Search among crystals of two elements for a prescribed elastic constant C11

Which of 10 crystals of two elements has an elastic constant C11 of 66.96 GPa within 10.00 GPa? To answer this, the elastic constant C11 was calculated candidate by candidate using PBEsol in the unnamed code. Values of the mean nearest-neighbour distance from earlier calculations are collected below for all candidates.

```
candidate	mean nearest-neighbour distance (Å)
InBi (zinc blende)	2.9105
Zn3Ni (Cu3Au type)	2.6002
NiS (NiAs type)	2.3397
Y2C (R-3m)	2.4530
Co3Rh (Cu3Au type)	2.5227
LiAu8 (I4/mmm)	2.8161
WN (NiAs type)	2.1717
MnPt3 (Cu3Au type)	2.7388
Th2Pd (I4/mcm)	3.0251
InSb (zinc blende)	2.8230
```

Earlier results for crystals of two elements show that those with a larger mean nearest-neighbour distance mostly have a lower elastic constant C11. This trend guided the choice of candidates. Starting with Co3Rh, the elastic constant C11 comes out as 310.37 GPa. Too high. Moving to a larger mean nearest-neighbour distance, the next candidate is InBi (2.9105 Å), which yields 48.10 GPa. Linear estimate: a mean nearest-neighbour distance of about 2.8826 Å. Nearest remaining candidate: InSb, with 2.8230 Å. Result: 61.22 GPa. This crystal is the one sought, and the search ends after three runs.